### Finding the biaxial strain in the (001) plane that gives Si6Ge3Sn2C (Cm) a wanted mean nearest-neighbour distance

For Si6Ge3Sn2C (Cm), we look for the biaxial strain in the (001) plane that brings the mean nearest-neighbour distance to 2.306 Å, within 0.001 Å. Each setting is calculated with GFN1-xTB, using tblite 0.8.0. Only the following settings can be run: -2.25, -1.5, -0.75 and 0 %.

The first run, at 0 %, gives 2.316 Å.

The value so far is too high. Since stretching a crystal usually moves its atoms apart, the next setting should lie on the side that corrects this, so the next run uses -1.5 %. It gives 2.311 Å.

That moved toward the target without reaching it. Going further, to -2.25 %, gives 2.306 Å.

That is close enough to the target 2.306 Å, and the search ends after three runs.